# Tuning the volume per atom of Al2AsP (R3m) by biaxial strain in the (0001) plane

For Al2AsP (R3m), we seek the biaxial strain in the (0001) plane giving a volume per atom of 22.4 Å³, with a tolerance of 0.1 Å³, from WC calculations carried out in GPAW. Calculations are available only at 0, +1.2, +2.4 and +3.6 %.

We begin at 0 %, which gives 21.7 Å³. It is known that stretching a crystal usually gives it more volume. As the result was too low, the search moved to +1.2 % and obtained 22.1 Å³. The linear estimate from the last two runs places the target near +2.1 %. We run at +2.4 %, the closest available setting, and obtain 22.4 Å³. This result lies within the tolerance, which ends the search after three runs.